Which biaxial strain in the (001) plane brings the band gap of Mo4SeS7 (Pm) to 1.267 eV, give or take 0.009 eV? Runs with HSE06@PBE in GPAW 26.7.0 settle it. The structures themselves come from an earlier relaxation with PBE+D3(BJ). The available runs cover -4.5, -3, -1.5 and 0 % and nothing in between.

Starting from 0 %, the calculation gives 1.220 eV. The search began at one boundary of the settings, where the value proved too low. Moving to the only side left, it tries -3 % and finds 1.319 eV.

Drawing a straight line through the last two points puts the target near -1.4 %. The closest setting we can use is -1.5 %, and it yields 1.262 eV. This result falls inside the tolerance, and the search stops here.